### Choosing the biaxial strain in the (001) plane for SnO2 (rutile) to reach a set density

We want to find the biaxial strain in the (001) plane at which SnO2 (rutile) has a density of 6.57 g/cm³, allowing a tolerance of 0.01 g/cm³. The calculations use PBEsol in Quantum ESPRESSO. The calculations are restricted to the following settings: 0, +1, +2 and +3 %.

Starting at 0 %, we obtain 6.84 g/cm³. Because stretching a crystal usually lowers its density, a result that is too high tells us which side of the range to try next. We therefore choose +2 % and obtain 6.67 g/cm³. Drawing a straight line through the two most recent points gives roughly +3.2 % for the target. The closest setting we can use is +3 %, and it yields 6.58 g/cm³. The result is close enough to the target of 6.57 g/cm³, and the search stops after three runs.